Search over biaxial strain in the (010) plane for a set volume per atom of Ga2InAs3 (Imm2)

The question is which biaxial strain in the (010) plane brings the volume per atom of Ga2InAs3 (Imm2) to 25.882 Å³, within 0.030 Å³. Calculations with PBE in GPAW 26.7.0 answer it. Runs are possible only at -0.5, 0, +0.5 and +1 %.

Starting at 0 % yields 25.704 Å³. The value so far is too low. It is known that stretching a crystal usually gives it more volume. This points to +1 %. The run there gave 26.061 Å³. Fitting a straight line to the last two points puts the target at about +0.50 %. The run at +0.5 %, the nearest option, gives 25.881 Å³. This is close enough to 25.882 Å³. The search is complete.